At which thickness of a film with (100) faces does the density of states near the Fermi level of PdPtSi2 (Pmn2_1) come to 0.378 states/eV per atom, within 0.001 states/eV per atom? The question is addressed by calculations with PBEsol, carried out in VASP. Calculations are available only at 3.5, 5.3, 7.1 and 8.8 Å, so the question can be answered only for these settings.

For the first run, at 7.1 Å, the value obtained is 0.380 states/eV per atom.
With the result above the target and no direction yet known, a second run at 3.5 Å is needed. It gives 0.640 states/eV per atom.
Reversing direction after the wrong step, the next run is made at 8.8 Å and yields 0.378 states/eV per atom.
The result is close enough to the target value of 0.378 states/eV per atom, so the search ends after three runs.